Which of 12 crystals that contain zinc has a volume per atom of 25.8 Å³, within 0.7 Å³? To find out, the volume per atom is calculated with PBE in the unnamed plane-wave code for one candidate at a time.

The table below lists the mean atomic mass of each candidate, which is already known.

```
candidate          mean atomic mass (u)
CaZnIN (R3m)                      61.59
MgZn3O4 (Pm)                      35.56
Mg2ZnCd4S7 (R-3m)                 56.29
ZnSiP2 (Pmn2_1)                   38.85
LiZnPS4 (I-4)                     33.08
Zn3CdS4 (P3m1)                    54.60
Zn2SnO4 (Pbam)                    44.78
ZnCd7TeSe3S4 (Pm)                 84.06
ZnTe (wurtzite)                   96.49
ZnCd3SeS3 (Amm2)                  72.22
ZnHg5S6 (Pm)                     105.06
ZnCdTe2 (P3m1)                   108.25
```

Previous results for crystals that contain zinc indicate that a higher mean atomic mass mostly comes with a larger volume per atom. Candidates are chosen with this in mind.

A first calculation, for CaZnIN, yields a volume per atom of 19.8 Å³. This is too low, so a crystal with a higher mean atomic mass comes next: ZnTe, with 96.49 u. It gives 29.5 Å³. A linear estimate from the two latest results places the target near a mean atomic mass of 83.18 u. Among the remaining candidates, ZnCd7TeSe3S4 (84.06 u) is closest, and its result is 27.8 Å³. A straight line through the last two results puts the target at a mean atomic mass of about 69.44 u. Of the crystals left, ZnCd3SeS3 comes nearest, at 72.22 u, and gives 25.4 Å³. Since this falls within the tolerance, the search is complete and this crystal is the answer.